**Finding the strain along [100] under uniaxial stress that gives BaHfGe2Cl (Cc) a chosen uniaxial stress**

This example asks at which strain along [100] under uniaxial stress the uniaxial stress of BaHfGe2Cl (Cc) equals 1.26 GPa, to within 0.10 GPa. We answer it by calculations in UPET with PET-MAD-S 1.6. Calculations are available only at the following settings: -2.4, -1.2, +1.2 and +2.4 %.

Our starting point is +1.2 %, which gives 0.65 GPa. The value so far is too low. Since more stretching needs more tensile stress, the next setting should lie on the side this indicates, so we try +2.4 %. It gives 1.30 GPa. That is close enough to 1.26 GPa, and the search stops after two runs.